# Screening crystals that contain aluminium for a target shear modulus

We sought, among 13 crystals that contain aluminium, a crystal with a shear modulus of 19.0 GPa to within 3.0 GPa. Candidates were calculated one after another with SevenNet-0 using SevenNet. The formation energy of each candidate, known from earlier calculations, is listed in the following table.

```
candidate    structure  formation energy (eV/atom)
LaAlO3            Imma                     -3.3442
Al4NiAg3          R-3m                     -0.1194
AlGa2P3          I-4m2                     -0.5012
AlNiAgRu         F-43m                      0.0122
AlCu2Ru          F-43m                     -0.1454
Al5GaAs3P3        P31m                     -0.5354
Al3GaSbAs2P         Pm                     -0.4027
AlGa5As6            Cm                     -0.3751
ZnAl3         P6_3/mmc                      0.0194
Sc2AlInO6        P-6m2                     -2.8522
NaLiAl2O4       C222_1                     -2.6758
ScAlO3             R3c                     -3.2780
Al3GaH12          R-3m                     -0.0035
```

The choice of candidates was guided by earlier results for crystals that contain aluminium, in which a higher formation energy mostly goes with a lower shear modulus. The calculation for Al5GaAs3P3, taken first, gives 33.6 GPa. With the value above the target, the search moved to ZnAl3, a crystal with a higher formation energy (0.0194 eV/atom), which gives 13.9 GPa. A straight line through the two most recent results meets the target at a formation energy near -0.1242 eV/atom. The nearest remaining candidate, Al4NiAg3 with -0.1194 eV/atom, gives 27.2 GPa. As the result exceeds the target, we turned to a crystal with a higher formation energy, namely AlNiAgRu (0.0122 eV/atom), which yields 11.6 GPa. As the result falls short of the target, we turned to a crystal with a lower formation energy, namely Al3GaH12 (-0.0035 eV/atom), which yields 20.4 GPa. As this value matches the target within the tolerance, the search ends with this crystal, after five runs in total.